Here the goal is a minimum direct gap of 0.706 eV, to within 0.090 eV, among 13 crystals of space group Cm. I did the calculations one by one with r2SCAN+rVV10 in VASP. The structures were relaxed beforehand with rev-vdW-DF2, not with the method used for these values.

Here are the candidates with their known mean atomic mass:

| candidate | mean atomic mass (u) |
|---|---|
| BaSn3O4 | 69.68 |
| AlBN2 | 16.45 |
| Sb2Te2Se | 115.54 |
| AlB5P2N4 | 16.58 |
| AlB5N6 | 13.76 |
| MgGe2SnO4 | 44.03 |
| AlB3P2N2 | 18.67 |
| GePb3O4 | 94.78 |
| Mg3GeO4 | 26.19 |
| CdSnO2 | 65.78 |
| CdGe2SnO4 | 55.05 |
| GaInSe2 | 85.62 |
| WMo3Te6Se2 | 116.27 |

Earlier results for crystals of space group Cm suggest that the minimum direct gap is mostly smaller when the mean atomic mass is higher. That guided my choice. The first run, on CdSnO2, gives 1.202 eV. Since the value is too high, the next choice is GaInSe2, whose mean atomic mass is higher at 85.62 u. The result is 0.745 eV. So this crystal is the answer, after two runs.